Among 8 crystals that contain niobium, we look for one with a Debye temperature of 577.76 K ± 8.00 K. Candidates are calculated one by one with PET-OMat-S in UPET.

Each candidate's mean atomic mass, known in advance, is given below.

```
candidate          mean atomic mass (u)
TaNbC2 (R-3m)                      74.5
TiNbCoSi2 (I-4m2)                  51.2
NbSi2 (P6_222)                     49.7
NbAl5 (P6_322)                     38.0
Nb3Al3Ru2 (Pmm2)                   70.2
TaNb2Ge6 (C222)                    89.2
NbRu3Si2 (P4/mmm)                  75.4
NbW6 (Fmmm)                       170.8
```

In earlier results for crystals that contain niobium, mean atomic masses and Debye temperatures mostly move in opposite directions. A higher mean atomic mass thus suggests a lower Debye temperature.

The search starts with TaNb2Ge6, which gives 416.30 K. The result is below the target. A lower mean atomic mass is needed, so NbAl5 (38.0 u) comes next and gives 583.34 K. That is the crystal we were looking for, found after two runs.